# Search among crystals that contain bismuth for a given formation energy

One candidate at a time, MACE-MPA-0 calculations in MACE 0.3.16 are used to find which of 10 crystals that contain bismuth reaches a formation energy of −0.576 eV/atom, to within 0.100 eV/atom. From earlier calculations, the volume per atom is available for every candidate. These values are tabulated below.

| candidate | volume per atom (Å³) |
|---|---|
| AgAuBi8 (C222) | 30.5 |
| Na2SnBiAsS6 (P3) | 24.7 |
| La2AlBiO6 (C2/m) | 14.0 |
| Ba4BiSb (Cmcm) | 44.6 |
| In3Au8Bi (P-6m2) | 20.5 |
| La2ScBiO6 (Fm-3m) | 15.4 |
| Pd3Rh3Bi5Sb (Cm) | 22.0 |
| BaBiO3 (C2/m) | 17.2 |
| Ga2In2BiP3 (Cm) | 26.4 |
| SrCuBiS3 (Cmcm) | 23.4 |

For crystals that contain bismuth, a larger volume per atom has mostly been found together with a higher formation energy in earlier results. The next candidate was selected on this basis. The search begins with AgAuBi8, which gives 0.037 eV/atom. The value exceeds the target. A smaller volume per atom is chosen, that of Na2SnBiAsS6 (24.7 Å³), giving −0.552 eV/atom. This matches the target within the tolerance, and the search ends with this crystal.